## Finding the share of Sr replaced by Ba for a set lattice parameter a in SrZrO3 (Pnma)

Here, SevenNet-l3i5 calculations in SevenNet locate the share of Sr replaced by Ba that gives SrZrO3 (Pnma) a lattice parameter a of 5.966 Å to within 0.005 Å. Runs are possible at 0, 25, 50, 75 and 100 % only.

At 100 %, the first calculation gives 6.015 Å. The first result, from a setting at the end of the range, lies above the target. The remaining settings all lie on one side, and the search picks 50 % from them. This run returns 5.964 Å. With this result inside the tolerance, the search concludes after two runs.